To establish the pressure that gives Sr3Nb2S7 (C2/m) a lattice parameter a of 6.7588 Å, within 0.0030 Å, a series of r2SCAN calculations is run in the unnamed code. Calculations are available only at 0, 0.5, 1, 1.5 and 2 GPa.

At 0 GPa, the starting point, the calculation gives 6.7979 Å. So far the result is too high. It is known that pressure usually shortens the lattice parameters. The search therefore moves to 1 GPa, and the result there is 6.7705 Å.

On a linear estimate from the last two points, the target would be met at about 1.43 GPa. A run at 1.5 GPa, the nearest setting available, gives 6.7576 Å. This satisfies the tolerance. The search therefore ends, having required three runs in total.